The question here is which of 11 films with (010) faces that contain arsenic has an ionisation energy of 4.825 eV, within 0.020 eV. We calculate the ionisation energy for one candidate at a time, using PBEsol in GPAW 26.7.0.

We start from results that are already available. Earlier calculations give the following values of mean nearest-neighbour distance for the candidates.

```
candidate         crystal structure    film  mean nearest-neighbour distance (Å)
Al3Ga2InAs6(010)                 Cm  12.2 Å                                 2.46
Al2Ga3As5(010)                   Cm   8.1 Å                                 2.45
AlGa3SbAs3(010)                  Cm   6.1 Å                                 2.48
Ga5SbAs4(010)                  Imm2  10.2 Å                                 2.48
In6SbAs5(010)                    Cm  19.6 Å                                 2.64
Ga4SbAs3(010)                    Cm  10.2 Å                                 2.47
AlGa2SbAs2(010)                Imm2   8.3 Å                                 2.49
CdAs(010)                      Pbca  11.7 Å                                 2.55
RbYCdAs2(010)                Cmc2_1  22.5 Å                                 2.84
Al4GaAs5(010)                    Cm   8.0 Å                                 2.44
Ga3SbAs2(010)                    Cc   7.1 Å                                 2.46
```

In films with (010) faces that contain arsenic, as earlier results show, the ionisation energy mostly decreases as the mean nearest-neighbour distance becomes larger. This served as our guide in the search.

The first candidate is AlGa3SbAs3(010), and its ionisation energy comes out as 4.998 eV.

The result is above the target. We therefore pick CdAs(010), whose mean nearest-neighbour distance is larger at 2.55 Å, and obtain 4.634 eV.

A linear estimate from the last two results gives a mean nearest-neighbour distance of about 2.51 Å. The closest remaining candidate is AlGa2SbAs2(010), at 2.49 Å. It gives 4.823 eV.

This is the crystal we were looking for, so the search ends here.